## Searching among films with (10-10) faces for a crystal with a given surface energy

Here I look among 11 films with (10-10) faces for one with a surface energy of 2.81 J/m² within 0.10 J/m², calculating each candidate in turn with PBEsol in VASP.

For each candidate I already know the mean nearest-neighbour distance from earlier calculations:

| candidate | crystal structure | film | mean nearest-neighbour distance (Å) |
|---|---|---|---|
| TiNbC2(10-10) | R-3m | 5.4 Å | 2.011 |
| BaTaS3(10-10) | P6_3/mmc | 17.7 Å | 2.630 |
| CoPt(10-10) | R-3m | 4.6 Å | 2.444 |
| Hf2TiC3(10-10) | P-3m1 | 5.5 Å | 2.070 |
| CdSe(10-10) | wurtzite | 14.9 Å | 2.602 |
| NiSb(10-10) | NiAs type | 6.8 Å | 2.505 |
| NbN(10-10) | NiAs type | 5.0 Å | 2.115 |
| Zr2HfN3(10-10) | P-3m1 | 5.5 Å | 2.073 |
| NiS(10-10) | NiAs type | 8.8 Å | 2.301 |
| Mg(10-10) | hcp | 16.5 Å | 3.123 |
| ScHfSi(10-10) | P6_3/mmc | 4.0 Å | 2.746 |

Earlier results for films with (10-10) faces show that those with a larger mean nearest-neighbour distance mostly have a lower surface energy. I use this to choose the next candidate.

1. First I calculate CdSe(10-10): 0.30 J/m².
2. Too low. I move to a smaller mean nearest-neighbour distance and choose TiNbC2(10-10) (2.011 Å), which gives 4.01 J/m².
3. I draw a straight line through the last two results. It meets the target at a mean nearest-neighbour distance near 2.202 Å, so I take NbN(10-10), with 2.115 Å, and get 2.28 J/m².
4. A linear estimate from the last two results gives a mean nearest-neighbour distance of about 2.083 Å. The closest remaining candidate is Zr2HfN3(10-10) (2.073 Å), which yields 2.87 J/m².

The result is within the tolerance, so this is the crystal I wanted.